The question is which pressure brings the band gap of RbBr (rock salt) to 6.77 eV, within 0.02 eV. Calculations with G0W0@PBE in ABINIT 10.8.3 answer it. The structures were relaxed beforehand with PBEsol. The available settings are 0, 1.5, 3 and 4.5 GPa. No others can be run.

At 4.5 GPa, the first result is 7.22 eV. The first setting lay at the edge of the range. The resulting value was too high. The search could only continue in one direction. It continued with 3 GPa. The value there is 7.10 eV. Fitting a straight line to the last two points puts the target at about -1.1 GPa. The run at 0 GPa, the nearest option, gives 6.78 eV. This is close enough to 6.77 eV. The search is complete.